At what biaxial strain in its plane does the minimum direct gap of W3Se5S (single layer) come to 1.978 eV, within 0.010 eV? This is settled by calculations with GPAW 26.7.0 using HSE06@PBE. The crystal structures used here had previously been relaxed with PBEsol. Because runs can be performed only at 0, +0.5, +1 and +2 %, the discussion that follows is confined to these settings.

A calculation at +0.5 % provides the starting value of 2.203 eV. This value is too high, and since a single run cannot show which direction to take, a second run is made at +1 %, giving 2.127 eV.

On a linear estimate the target lies at about +1.98 %, and at +2 %, the nearest setting available, one obtains 1.984 eV. As this result falls within the tolerance around the target of 1.978 eV, the search stopped at this point.